This section looks for the strain along [001] under uniaxial stress at which the mean nearest-neighbour distance of GeSnSe2S2 (Pm) comes to 2.533 Å (to within 0.001 Å). The calculations use PBE+D3(BJ) in the unnamed plane-wave code. Only the settings 0, +0.8, +1.6 and +2.4 % are available for calculation.

At 0 %, the starting point, the result is 2.528 Å. So far the result is too low. Given that stretching a crystal usually moves its atoms apart, the setting on the side indicated is +0.8 %, and it yields 2.534 Å.

That is close enough to the target to count, and the search ends here. Between the runs, the value should equal 2.533 Å exactly at about +0.667 %, by interpolation.